The Fermi velocity of W (bcc) should come to 7.970 ×10⁵ m/s, within 0.020 ×10⁵ m/s. The biaxial strain in the (001) plane that achieves this is sought with PBEsol in Elk. At -2, -1, 0, +1 and +2 % a run is possible, and at no other setting.

At 0 %, the first result is 8.183 ×10⁵ m/s.

Above target. A second run at -1 % is needed to see the direction, and it gives 8.265 ×10⁵ m/s.

From the last two runs, a linear estimate gives roughly +2.6 %. +2 % is the nearest setting on offer, and it yields 7.975 ×10⁵ m/s.

Close enough to 7.970 ×10⁵ m/s. The search stops after three runs.

Every run mentioned so far is collected in the following table, first to last.

```json
[
  {"strain (%)": 0, "mean Fermi velocity (×10⁵ m/s)": 8.183},
  {"strain (%)": -1, "mean Fermi velocity (×10⁵ m/s)": 8.265},
  {"strain (%)": 2, "mean Fermi velocity (×10⁵ m/s)": 7.975}
]
```